## Selecting from films with (001) faces by surface energy

This section searches 13 films with (001) faces for a surface energy of 1.159 J/m², with a tolerance of 0.070 J/m². We compute the surface energy of one candidate after another with rigid-ion Morse in LAMMPS.

For each candidate, the mean nearest-neighbour distance is already known from previous calculations. The table collects these values.

| candidate | crystal structure | film | mean nearest-neighbour distance (Å) |
|---|---|---|---|
| ZnGeO3(001) | Pnma | 10.0 Å | 1.886 |
| NiO(001) | rock salt | 6.1 Å | 2.088 |
| SiO2(001) | rutile | 6.7 Å | 1.630 |
| MgSiO3(001) | Pnma | 7.2 Å | 1.799 |
| LiFeO2(001) | I4_1/amd | 6.3 Å | 1.998 |
| MgZr2O5(001) | Cmcm | 10.4 Å | 2.014 |
| ZrGeO4(001) | I4_1/a | 10.5 Å | 1.822 |
| SrZrO3(001) | Pnma | 11.7 Å | 2.162 |
| BaO(001) | rock salt | 13.7 Å | 2.750 |
| CaSnO3(001) | Pnma | 8.4 Å | 2.074 |
| TiGeO4(001) | P2_1/c | 4.9 Å | 1.804 |
| CaO(001) | rock salt | 7.2 Å | 2.387 |
| SrZnO2(001) | Pnma | 16.9 Å | 2.093 |

The choice of the next candidate follows a trend seen in earlier results for films with (001) faces: a larger mean nearest-neighbour distance mostly comes with a lower surface energy.

1. A first calculation, for MgSiO3(001), returns 1.853 J/m².
2. This result is too high, so we turn to a crystal with a larger mean nearest-neighbour distance: SrZnO2(001), whose mean nearest-neighbour distance is 2.093 Å. It gives 1.151 J/m².

Here the result agrees with the target of 1.159 J/m², which identifies this crystal as the one sought.